# Searching sheets that contain tin for a wanted minimum direct gap

The task was to find a crystal with a minimum direct gap of 2.28 eV, within 0.05 eV, among 8 sheets that contain tin. Calculations used optB88-vdW in SIESTA, one crystal after another.

Earlier calculations gave the mean nearest-neighbour distance of each candidate. The table lists them.

\begin{tabular}{lrr}
\hline
candidate & form & mean nearest-neighbour distance (Å) \\
\hline
ZrSnN2Cl2 & single layer & 2.3494 \\
SnS2 & single layer & 2.6342 \\
SnO & 2 layers & 2.1911 \\
SnSe2 & single layer & 2.7771 \\
SnO2 & single layer & 2.1420 \\
HfSn2Se6 & single layer & 2.7382 \\
SnSeS & single layer & 2.6867 \\
Pt2SnS6 & single layer & 2.4516 \\
\hline
\end{tabular}

We relied on a trend seen in sheets that contain tin. Where the mean nearest-neighbour distance was larger, the minimum direct gap was mostly smaller. The next candidate was picked on that basis.

First came ZrSnN2Cl2. Its minimum direct gap was 1.39 eV. The result was below the target. We chose SnO2, whose mean nearest-neighbour distance was smaller at 2.1420 Å. It gave 2.86 eV. A linear estimate placed the target at a mean nearest-neighbour distance of about 2.2238 Å. Among the remaining crystals, SnO was closest at 2.1911 Å. It came out at 2.28 eV. This was the one. It met the target of 2.28 eV, and the search ended after three runs.